### Selection from films that contain bismuth by minimum direct gap

The task is to find, among 12 films that contain bismuth, a crystal with a minimum direct gap of 2.2 eV, within 0.1 eV. Candidates are calculated one at a time with r2SCAN in the unnamed plane-wave code. Previously calculated values of mean nearest-neighbour distance are as follows.

```
candidate,crystal structure,film,mean nearest-neighbour distance (Å)
BaSrBiCl(110),P4/mmm,6.6 Å,3.25
AlInBiAs(11-20),R3m,15.6 Å,2.57
LaBiO4(001),C2/c,10.3 Å,2.13
GaInBiAs(11-20),R3m,8.8 Å,2.56
K2ZnCdBi2(11-20),P-6m2,4.8 Å,2.89
Na3BiO4(100),I-42m,5.2 Å,2.07
TlBiTe2(10-10),R-3m,7.9 Å,3.01
NaBiS2(11-20),R-3m,16.3 Å,2.68
InBiSbAs(11-20),R3m,4.1 Å,2.74
GaIn4Bi3As2(100),I-4m2,4.6 Å,2.70
Sr2Ca2BiSbO(100),I4mm,9.5 Å,2.73
GaBiO3(001),Pcca,5.0 Å,2.03
```

The choice of candidates follows a trend seen in earlier results for films that contain bismuth, where a larger mean nearest-neighbour distance mostly goes with a smaller minimum direct gap. The first candidate is BaSrBiCl(110), with a calculated minimum direct gap of 1.1 eV. The result is too low. The next candidate, InBiSbAs(11-20), has a smaller mean nearest-neighbour distance (2.74 Å) and gives 0.6 eV. Against the rule of thumb, InBiSbAs(11-20) moved the result away from the target. The mean nearest-neighbour distance is therefore not the only factor, and the search goes on. Since the value falls short of the target, a crystal with a smaller mean nearest-neighbour distance is chosen next. This is GaBiO3(001), at 2.03 Å, which gives 2.7 eV. A straight line through the last two results puts the target at a mean nearest-neighbour distance of about 2.20 Å. Of the remaining candidates, LaBiO4(001) comes nearest (2.13 Å) and gives 1.2 eV. Drawing a straight line through the two latest results gives a mean nearest-neighbour distance of roughly 2.06 Å. Among the candidates left, Na3BiO4(100) (2.07 Å) is closest and gives 2.2 eV. This crystal therefore meets the criterion, and the search stops after five runs.